**Selection from crystals that contain silicon by maximum zone-centre phonon frequency without LO shift**

Among 9 crystals that contain silicon, a maximum zone-centre phonon frequency without LO shift of 384.60 cm⁻¹ (tolerance 20.00 cm⁻¹) is sought. Each candidate is calculated in turn with PET-OMAD-S using UPET. The table below lists the mean atomic mass already known for each candidate.

| candidate | mean atomic mass (u) |
|---|---|
| Si3C (P-4m2) | 24 |
| HfSi2SnO8 (Cmmm) | 40 |
| CaZn2Si2 (P4/nmm) | 45 |
| TaVSiC (R3m) | 68 |
| Si3Ge2SnC2 (P3m1) | 47 |
| ZrTi2VSi4 (Pmm2) | 44 |
| MgZnSi2O6 (R3) | 24 |
| TaNbSi2 (Amm2) | 83 |
| La6MgSi (P4/mmm) | 111 |

Among crystals that contain silicon, a higher mean atomic mass mostly goes with a lower maximum zone-centre phonon frequency without LO shift, according to earlier results. The search uses this.

First calculated: ZrTi2VSi4, at 418.48 cm⁻¹. Too high. The next choice is CaZn2Si2, whose mean atomic mass is higher at 45 u. It yields 390.91 cm⁻¹. It matches the target of 384.60 cm⁻¹. Search complete after two runs.